Among 15 crystals that contain scandium, a crystal with a minimum direct gap of 1.626 eV, within 0.060 eV, was sought by calculating the minimum direct gap of one candidate after another with r2SCAN in VASP 6.6.1. For each candidate, the mean nearest-neighbour distance had already been calculated. These values are as follows.

```
candidate   structure  mean nearest-neighbour distance (Å)
ScV2GaO8          P-1                                 1.81
ScCu3Se3          R-3                                 2.45
ScCuTe2          P3m1                                 2.65
Sc4GaIn2N7       I4mm                                 2.19
YScAl2N4       P4/mmm                                 2.14
YSc3AlN5           Cm                                 2.17
LaScB2Te6         R-3                                 2.35
Sc2AlIn2N5       C2/m                                 2.18
Mg2ScNbO6      P4/mmm                                 2.07
ScIn3N4         P-43m                                 2.13
ScTaPb2O6      P4/mmm                                 2.14
ScGa2N3          Immm                                 2.11
Y2Sc5InN8        Cmmm                                 2.28
Sc2GaInN4        C2/m                                 2.21
ScGaIn4N6          P3                                 2.06
```

In earlier results for crystals that contain scandium, the minimum direct gap mostly falls as the mean nearest-neighbour distance rises, and this relation guided which candidate came next.

The search begins with ScTaPb2O6, which gives 2.450 eV. Too high a value calls for a larger mean nearest-neighbour distance, so ScCu3Se3, with 2.45 Å, follows and gives 1.107 eV. According to a linear estimate, the target corresponds to a mean nearest-neighbour distance of about 2.33 Å. The candidate closest to this among those left is LaScB2Te6 (2.35 Å), with a result of 1.400 eV. A straight line through the last two results puts the target at a mean nearest-neighbour distance of about 2.27 Å. Of the remaining candidates, Y2Sc5InN8 comes closest with 2.28 Å, and it gives 0.855 eV. Against the general tendency, Y2Sc5InN8 lies further from the target, indicating that other factors besides the mean nearest-neighbour distance play a part. Since the value falls short of the target, the next candidate is YSc3AlN5, whose mean nearest-neighbour distance is smaller at 2.17 Å. Its result is 1.629 eV. This crystal is therefore the one that was sought, and the search ended there.